What pressure brings the band gap of YP (zinc blende) to 1.78 eV? We accept anything within 0.03 eV and find it with r2SCAN calculations in the unnamed plane-wave code. The list of possible settings is short: -2, -1, 0, 0.9, 2.1, 4.5, 9, 15, 22.5 and 30 GPa. Nothing outside that list can be run.

First we try 0 GPa. The result is 1.94 eV. The value is above the target, and one point doesn't show us the direction. A second run at 4.5 GPa gives 1.86 eV.

If we draw a straight line through the last two points, it hits the target near 9.00 GPa. So we run at 9 GPa, the closest available setting, and get 1.79 eV. That is within the tolerance, and the search stops after three runs.